Which of 11 films with (010) faces has an ionisation energy of 5.305 eV, within 0.200 eV? We calculate the ionisation energy for one candidate at a time with r2SCAN+D3(BJ)-ATM in the unnamed plane-wave code. For each candidate the band gap is already known from previous calculations, as shown below.

```
candidate        crystal structure                     film  band gap (eV)
NbGaO4(010)                   P2/c                   11.1 Å          3.173
ZnHg2Te3(010)                    –  13 Å, Te at the surface          0.948
Na2LiRh3O6(010)               C2/m                    9.4 Å          0.177
ZnHg2Te2S(010)                   –   13 Å, S at the surface          0.539
Mg3Cd2O5(010)                 Immm                    4.4 Å          2.188
LaTaO4(010)                   P2/c                   17.0 Å          4.397
La5As4P(010)                  Immm                    6.1 Å          0.344
AlGaIn4As6(010)                 Cm                   18.9 Å          0.944
SrCaZn4P4(010)                C2/m                    8.0 Å          1.597
NbVO5(010)                      Cm                    3.7 Å          2.631
BaZnF4(010)                 Cmc2_1                   21.8 Å          5.388
```

Earlier results for films with (010) faces show that those with a larger band gap mostly have a higher ionisation energy. This guides the choice of the next candidate.

The search begins with La5As4P(010), which gives 3.715 eV.

The value is too low. Mg3Cd2O5(010), with a larger band gap of 2.188 eV, comes next and gives 5.213 eV.

With this result the target of 5.305 eV is met, and the search among the crystals is complete.